### Among crystals that contain indium: a crystal with a target density

Among 11 crystals that contain indium, the one with a density of 6.7 g/cm³, within 0.5 g/cm³, is sought. The density is calculated for one candidate at a time, with PBE in the unnamed code. The candidates are listed below, with their known mean atomic mass.

| candidate | structure | mean atomic mass (u) |
|---|---|---|
| InPt5Si | P4/mmm | 159.8 |
| InAg6Sn | Pmm2 | 110.1 |
| Al3In | Cu3Au type | 48.9 |
| ScAlGa2In4N8 | C2 | 48.9 |
| ScInO3 | R32 | 41.6 |
| In2Cd3Ag3 | Fmmm | 111.3 |
| InCuO | P-42m | 64.8 |
| GaIn2Sb3 | P-3m1 | 110.8 |
| AlInPt5 | P4/mmm | 159.6 |
| InAgO2 | P6_3/mmc | 63.7 |
| NaSrIn2 | Heusler | 85.1 |

The choice is guided by earlier results for crystals that contain indium. In these, a higher mean atomic mass mostly went with a higher density.

A first calculation is made for ScInO3. It gives 5.5 g/cm³.

The value is too low. The next candidate, Al3In, has a higher mean atomic mass (48.9 u). For it, 4.2 g/cm³ is obtained.

The rule of thumb fails for Al3In. Its result lies further from the target. The mean atomic mass alone is not enough. The search proceeds. Because the last result is too low, InAgO2 was taken next, as its mean atomic mass of 63.7 u is higher, and the calculation gives 6.9 g/cm³.

This crystal meets the requirement. The search is finished after three runs.